### On the pressure required for a target lattice parameter a in NiSi (Pnma)

This section determines the pressure at which the lattice parameter a of NiSi (Pnma) reaches 5.162 Å, within 0.005 Å. The answer is obtained from PBE calculations in Quantum ESPRESSO. The available runs are restricted to the settings 0, 2.5, 5 and 10 GPa.

Starting at 0 GPa, the calculation returns 5.186 Å.

As the current value is too high and pressure usually shortens the lattice parameters, the search moves to 2.5 GPa. The result there is 5.160 Å.

This meets the target within the tolerance, and the search is concluded.

An interpolation between the runs gives about 2.31 GPa for exactly 5.162 Å.